The aim is to find the biaxial strain in the (0001) plane at which the density of Mo2Se3S (P3m1) reaches 6.800 g/cm³, to within 0.020 g/cm³. This is determined from calculations with PBE+D3(BJ) in VASP. Calculations are available only at -1, 0, +1 and +2 %.

At 0 %, the first calculation gives 6.685 g/cm³.

At this stage the result is too low. It is known that stretching a crystal usually lowers its density, so the search moved to -1 %, which gave 6.790 g/cm³.

As this is within the tolerance around the target, the search ends.